For MnFeNi9Pt (Amm2), we searched for the strain along [100] under uniaxial stress at which the density equals 10.38 g/cm³ to within 0.01 g/cm³, using PBEsol as implemented in Quantum ESPRESSO. The setting can take only the values 0, +1.5, +3 and +4.5 %, and no other values were available for the calculations.

A first run at 0 % gives 10.44 g/cm³. At this point the value is too high. It is known that stretching a crystal usually lowers its density. Following this, we chose +3 %, which gives 10.35 g/cm³. A straight line through the last two runs reaches the target at about +2.0 %. The nearest available setting is +1.5 %, which gives 10.40 g/cm³. The search ends without a setting that satisfies the tolerance. Although the target of 10.38 g/cm³ falls between the results at +1.5 % and +3 %, both miss it by more than the tolerance. The nearer result is that of +1.5 %, at 10.40 g/cm³, and interpolating linearly gives about +2.1 %.

To make the procedure easier to follow, the runs described above are listed here in the order they were made.

| strain (%) | density (g/cm³) |
|---|---|
| 0 | 10.44 |
| 3 | 10.35 |
| 1.5 | 10.40 |